# Which of the crystals that contain zirconium has the wanted effective hole mass

Which of 14 crystals that contain zirconium has an effective hole mass of 1.17 mₑ, within 0.06 mₑ? We calculated the effective hole mass one candidate at a time with PBEsol in ABINIT.

Earlier calculations give the band gap of each candidate, listed below.

```
candidate      structure  band gap (eV)
Li8ZrO6              R-3            5.0
CaZrAl2O6         P4/mmm            1.8
ZrTi2Pb3O9          P4mm            1.6
ZrSi2GeO8           Imm2            2.6
BaZrAl2O6         P4/mmm            1.7
Sr3ZrTi2O9         P-3m1            2.2
ZrPbSeO2          P4/mmm            0.9
MgZrAl2O6         P4/mmm            2.0
ZrSi2GeO8           Cmm2            2.4
PbZrO3              P4mm            2.1
ZrSiC2            P6_3mc            0.8
BaZrAl2O6            R32            3.1
ZrHf2Si4SnO16      P-4m2            3.2
ZrTiPb2O6            R3m            2.6
```

Earlier results for crystals that contain zirconium show that those with a larger band gap mostly have a larger effective hole mass, which guides the choice among these candidates.

Starting with MgZrAl2O6, we obtain 0.87 mₑ.

Since the result is too low, we chose ZrSi2GeO8 (Imm2), whose band gap is larger at 2.6 eV, and obtained 1.58 mₑ.

A straight line through the last two results puts the target at a band gap of about 2.3 eV. Of the remaining candidates, Sr3ZrTi2O9 (2.2 eV) comes nearest, and it gives 1.18 mₑ.

The result falls within the tolerance, so this is the crystal the search was looking for.